Using SevenNet 0.13.0 with SevenNet-0, we search for the pressure at which ScTaPb2O6 (P4/mmm) reaches a density of 9.09 g/cm³, within 0.02 g/cm³. Calculations are available only at the following settings: 0, 2, 4 and 8 GPa.

At 0 GPa, the first calculation gives 8.85 g/cm³. The value so far is too low. Since pressure raises the density, the next setting should lie on the side this indicates, so we try 4 GPa. It gives 9.08 g/cm³. This lies close enough to the target, and we stop here.